Our goal is a crystal with a Young's modulus of 235 GPa, within 9 GPa, among 11 crystals that contain gallium. With PET-OMat-S in UPET 0.3.1, we calculate one candidate at a time until we find one.

From earlier calculations we know the mean nearest-neighbour distance of each candidate, and these values are collected in the table that follows.

```
candidate       structure  mean nearest-neighbour distance (Å)
Ga6InN7              R-3m                                 2.16
Mg2GaAgSe4          I-42m                                 2.51
Al3GaB2N6            P3m1                                 1.73
GaIn2SbN2            Imm2                                 2.18
Ga4In4Sb5AsP2        Fmm2                                 2.60
SrGaAg2              R-3m                                 2.87
Al2GaCd3As3Se3         Cm                                 2.52
Ga4In4Sb5As3         Pmm2                                 2.66
Sc2AlGaN4              Pm                                 1.97
Al2GaIn9N12          P31m                                 2.08
Ga2AsN              P-4m2                                 2.16
```

We can guide the search with a trend seen in earlier results for crystals that contain gallium: where the mean nearest-neighbour distance is larger, the Young's modulus is mostly lower. As a first candidate we take Ga2AsN, which gives 139 GPa. Because the value is below the target, we look for a smaller mean nearest-neighbour distance and take Al3GaB2N6 (1.73 Å). Its result is 263 GPa. Because the value is above the target, we look for a larger mean nearest-neighbour distance and take Sc2AlGaN4 (1.97 Å). Its result is 145 GPa. After three runs, the search ends without a match. Judging by the results so far and the rule that guided the search, the crystal we want should have a mean nearest-neighbour distance between 1.73 Å and 1.97 Å, yet none of the untried candidates falls in that range. The closest result was that of Al3GaB2N6, at 263 GPa.